For Zn4CdTe5 (Cm), the share of Zn replaced by Mg is sought that brings the lattice parameter b to 4.57 Å, within 0.01 Å, using PBEsol calculations in VASP 6.6.1. No setting other than 0, 12.5, 62.5, 87.5 and 100 % can be run.

At 62.5 %, the first run yields 4.48 Å. The value lies below the target. With one point the direction is unknown, so a second run follows at 87.5 %, giving 4.54 Å. The last step went the right way but not far enough. The next run, further on at 100 %, gives 4.57 Å. This matches the target within the tolerance. The search ends here, after three runs.